We look among 9 crystals of space group P4mm that contain sulfur for one with a Fermi velocity of 2.65 ×10⁵ m/s, within 0.08 ×10⁵ m/s. The Fermi velocity is calculated for one candidate at a time, with rev-vdW-DF2 in VASP. The table lists the mean nearest-neighbour distance of each candidate, taken from earlier calculations.

```
candidate  mean nearest-neighbour distance (Å)
Cr2SeS                                  2.3308
Co2SeS                                  2.2029
Cu2TeS                                  2.3864
Ni2SeS                                  2.2408
ZnGeS2                                  2.4403
Cu2SeS                                  2.3397
Fe2SeS                                  2.1939
Mn2SeS                                  2.2721
ZnSnS2                                  2.5101
```

Among crystals of space group P4mm that contain sulfur, those with a larger mean nearest-neighbour distance mostly have a higher Fermi velocity, according to earlier results. The search uses this trend.

1. For ZnGeS2, the first candidate, the Fermi velocity is 4.86 ×10⁵ m/s.
2. This is too high, so a crystal with a smaller mean nearest-neighbour distance is next: Fe2SeS, with 2.1939 Å. It gives 2.73 ×10⁵ m/s.

This crystal matches the target of 2.65 ×10⁵ m/s. No further candidates are needed.